This section describes a search among 9 films with (010) faces for an ionisation energy of 6.49 eV, with a tolerance of 0.10 eV. Calculations are performed with vdW-DF-cx in SIESTA, one candidate at a time. Prior to these calculations, all structures were relaxed with PBE.

Values of band gap from earlier calculations are given for each candidate in the following table.

| candidate | crystal structure | film | band gap (eV) |
|---|---|---|---|
| RbKLa2Te4(010) | C2/m | 7.1 Å | 1.1 |
| Sc5InN6(010) | Cmmm | 20.5 Å | 0.3 |
| Ta2O5(010) | Cmmm | 6.6 Å | 1.8 |
| Si2N2O(010) | Cmc2_1 | 5.5 Å | 2.5 |
| TaAlN2O(010) | Cc | 6.1 Å | 1.3 |
| GaIn3Sb4(010) | Cm | 4.6 Å | 1.1 |
| MgZn4CdO6(010) | Cm | 10.0 Å | 1.5 |
| Cd5Se2S3(010) | Cm | 8.5 Å | 1.7 |
| Ga2SbAs(010) | Pmc2_1 | 7.3 Å | 0.4 |

Candidates are selected using a trend found in earlier results for films with (010) faces: those with a larger band gap mostly have a higher ionisation energy.

A first calculation is made for RbKLa2Te4(010), yielding 3.87 eV.

A larger band gap is sought in the next candidate because the last result lies below the target. This leads to Si2N2O(010), with 2.5 eV, which gives 6.43 eV.

The target is thereby met within the tolerance, and this crystal is taken as the one looked for.